### Pressure needed for a chosen lattice parameter a in CsSb2Se6 (Fd-3m)

We look for the pressure at which CsSb2Se6 (Fd-3m) has a lattice parameter a of 13.19 Å, within 0.03 Å. The runs use PBE in VASP 6.6.1. We can only run the calculations at 0, 1.5, 3 and 4.5 GPa.

At 4.5 GPa, the first run gives 13.07 Å. Because pressure usually shortens the lattice parameters, a result that is too low calls for a move toward 1.5 GPa. That run gives 13.38 Å.

A straight line through the last two points gives about 3.3 GPa. The nearest available setting is 3 GPa. It yields 13.21 Å. This is within the tolerance, so the search ends.